For ZrHfSi2O8 (Amm2), the pressure is sought at which the lattice parameter b equals 6.09 Å to within 0.01 Å. The runs were made in UPET with PET-OMat-S+D3(BJ). Only the settings 0, 1.5, 3 and 6 GPa are available for the runs.

A first run was made at 0 GPa, giving 6.02 Å. Since the first run, at an extreme setting, gave a value that was too low, the settings on one side only are left. The next run is made with 1.5 GPa, giving 6.03 Å. Since the last step moved in the right direction but fell short, a run further on, at 3 GPa, was made and gave 6.05 Å. According to a straight line through the last two points, the target lies at about 6.0 GPa. A run at the nearest setting, 6 GPa, yielded 6.09 Å. The tolerance is met, so the search is ended here.